How the share of Se replaced by S sets the lattice parameter b of W3TeSe5 (single layer)

Suppose we need the lattice parameter b of W3TeSe5 (single layer) to be 16.741 Å, to within 0.030 Å. At which share of Se replaced by S does that happen? Calculations with r2SCAN in VASP can tell us. In this tutorial, the only settings we can run are 0, 40, 60, 80 and 100 %.

To begin, a run at 40 % yields 17.125 Å. That is too high. With only one run, we do not yet know which way to go, so a second run is made at 80 %. It gives 16.856 Å. A straight line through the last two runs reaches the target at about 97 %. The nearest available setting is 100 %, which gives 16.758 Å. Here the result matches the target of 16.741 Å within the tolerance, and the search ends.